Among 12 crystals that contain oxygen, the aim is a band gap of 5.514 eV (tolerance 0.100 eV). Candidates are calculated one by one using PBE0@PBE in GPAW. The structures used here were obtained from an earlier relaxation with r2SCAN.

Known values of mean atomic mass for the candidates are as follows.

```
candidate	structure	mean atomic mass (u)
Al2PbB2O7	R32	33
NaLiNb2O6	R3	31
BaMgC2O6	R-3m	28
KSbO3	R-3	42
Si3SnO8	P1	28
ZnSiO3	Imm2	28
TaO2F	P4/mmm	58
SiGeSn2O8	I-4	39
Nb2Pb4O9	P-3m1	77
Ta2O5	Cmmm	63
ZrHfSn2O8	Pmm2	53
Zr3Hf2O10	C2/m	53
```

The choice of the next candidate follows a trend seen in earlier results for crystals that contain oxygen: a higher mean atomic mass mostly accompanies a smaller band gap. First, BaMgC2O6 is calculated, yielding 6.964 eV. The result exceeds the target. We turn to ZrHfSn2O8, whose mean atomic mass is higher at 53 u, and obtain 5.455 eV. This crystal meets the target of 5.514 eV within the tolerance, so the search stops here.